For TiO2 (P2_1/c), we search for the pressure that gives a volume per atom of 9.36 Å³, within 0.04 Å³, using PBEsol as implemented in the unnamed code. We compute this quantity only at 0, 4, 8, 12 and 16 GPa.

We start at 12 GPa and obtain 9.00 Å³. The value so far is too low. Since pressure lowers the volume per atom, the next run uses 4 GPa, which gives 9.35 Å³. With 9.35 Å³ at 4 GPa, the result matches the target of 9.36 Å³, and the search takes two runs.